## A crystal with a set longitudinal speed of sound, sought among crystals of three elements

Which of 11 crystals of three elements has a longitudinal speed of sound of 2.989 km/s, within 0.200 km/s? Candidates are calculated one after another with SevenNet-l3i5, run in SevenNet.

The candidates and their mean nearest-neighbour distance, taken from earlier calculations:

```
candidate	structure	mean nearest-neighbour distance (Å)
VSiC2	P6_3mc	1.89
ThNiSn	half-Heusler	2.85
Ni3PdSi4	Pmc2_1	2.32
Eu3Te2S	P-3m1	3.14
Ni2CuSn3	R-3c	2.54
GeSnO4	P-42_1m	1.95
Fe2SnPb3	Fmm2	2.84
CrMoC2	R-3m	2.10
Rb4MoS4	P-43m	2.80
YInN2	R-3m	2.39
GaCo2As	P2_1	2.35
```

Among crystals of three elements, a larger mean nearest-neighbour distance has mostly gone with a lower longitudinal speed of sound in earlier results. The choice is guided by this.

For CrMoC2, taken first, the longitudinal speed of sound is 7.762 km/s.

To bring the result down, ThNiSn is calculated next, with a larger mean nearest-neighbour distance of 2.85 Å. It gives 4.173 km/s.

A straight line through the last two results puts the target at a mean nearest-neighbour distance of about 3.10 Å. Of those left, Eu3Te2S comes nearest (3.14 Å) and gives 3.020 km/s.

With this, a crystal matching the target of 2.989 km/s is identified. The search ends here.